The question is at which strain along [110] under uniaxial stress the band gap of ZrO2 (P4_2/nmc) reaches 5.427 eV, within 0.020 eV. I answer it with G0W0@PBE calculations in VASP. I took the crystal structures from a previous relaxation with PBEsol. My calculations are restricted to the settings 0, +1.2, +2.4 and +3.6 %, so I cannot evaluate any value in between.

At +2.4 %, the first calculation yields 5.279 eV. The value is below the target, and one run does not show the direction. A second run at +3.6 % gives 5.128 eV.

The linear estimate from the last two runs is about +1.2 %. The closest setting is +1.2 %. It gives 5.418 eV. The run at +1.2 %, with 5.418 eV, meets the target of 5.427 eV. The search is finished after three runs.

I list the complete sequence of runs below, in the order in which I performed them.

```
strain (%)  band gap (eV)
2.4                 5.279
3.6                 5.128
1.2                 5.418
```